Can one of 12 point defects in crystals that contain copper reach a substitution energy of −1.912 eV? A match within 0.100 eV counts. We test candidates one after another with r2SCAN+D3(BJ)-ATM, run in the unnamed code.

Earlier calculations supply one number per candidate: its distance to the site's neighbours. The table gives these numbers.

```
candidate    crystal structure                                                               defect  mean distance to neighbours (Å)
Cu2ZnSnSe4                 I-4                                           Re-doped, cell of 40 atoms                             2.39
CuInS2                   I-42d                                           Nb-doped, cell of 32 atoms                             2.42
GaCuSeS                     Cc  I-doped, +0.75% biaxial strain in the (001) plane, cell of 32 atoms                             2.74
Cu4O3                 I4_1/amd                                           Cl-doped, cell of 28 atoms                             2.15
ZnCu2SiS4               Pmn2_1                                           Ge-doped, cell of 32 atoms                             2.24
CaCuAs                P6_3/mmc                                           Te-doped, cell of 24 atoms                             2.54
ZnCu2SiSe4                 I-4                                           Au-doped, cell of 32 atoms                             2.54
CuAgHgSiSe4                I-4                                           Cd-doped, cell of 32 atoms                             2.68
ThCu2Si2                I4/mmm                                           Sr-doped, cell of 25 atoms                             3.17
La2CuO4                 I4/mmm                                           Te-doped, cell of 35 atoms                             2.17
InCuSe2                  I-42d                                           Ca-doped, cell of 32 atoms                             2.78
ZnCuO2                    P3m1                                            N-doped, cell of 36 atoms                             1.90
```

Earlier results give a useful hint, at least for point defects in crystals that contain copper. The distances to the site's neighbours and substitution energies mostly move in opposite directions. So a candidate with a larger distance to the site's neighbours likely has a lower substitution energy.

We start with Ge-doped ZnCu2SiS4. The result is 0.978 eV. Too high. Ca-doped InCuSe2 has a larger distance to the site's neighbours, namely 2.78 Å, so it comes next. It gives −1.918 eV. The answer is Ca-doped InCuSe2. Its result, −1.918 eV, meets the target after two runs.